We searched 11 crystals of four elements for a crystal whose volume per atom equals 12.779 Å³ to within 0.600 Å³, calculating one candidate at a time with PBE in SIESTA 5.4.2. The search was guided by the known mean atomic mass of each candidate, given in the table below.

| candidate | structure | mean atomic mass (u) |
|---|---|---|
| Mn4Te2SeS | R3m | 73.2 |
| Ca4Li2CdHg | R-3m | 60.9 |
| Sn2BrNF4 | Pmmm | 50.9 |
| Hf2Si2PI | P4mm | 95.2 |
| ZnCr4FeS8 | F-43m | 41.8 |
| SrGaSiH | P3m1 | 46.6 |
| Ni3Pt3Si2Ge | P-6 | 98.9 |
| CoNi2RuSi8 | P2/m | 41.8 |
| TaNbV2O8 | C222 | 42.0 |
| LaTiSO2 | P4/mmm | 50.2 |
| TiNbVN3 | Imm2 | 39.0 |

Candidates were selected using the trend found earlier for crystals of four elements: a higher mean atomic mass mostly came with a larger volume per atom.

The search began with Ca4Li2CdHg, which gave 27.405 Å³.

The next candidate, TiNbVN3, was chosen for its lower mean atomic mass of 39.0 u, because the previous value was too high. It gave 9.881 Å³.

A straight line through the last two results placed the target at a mean atomic mass of about 42.6 u. Of the remaining candidates, TaNbV2O8 came closest (42.0 u) and gave 12.459 Å³.

This crystal met the requirement, and the search ended after three runs.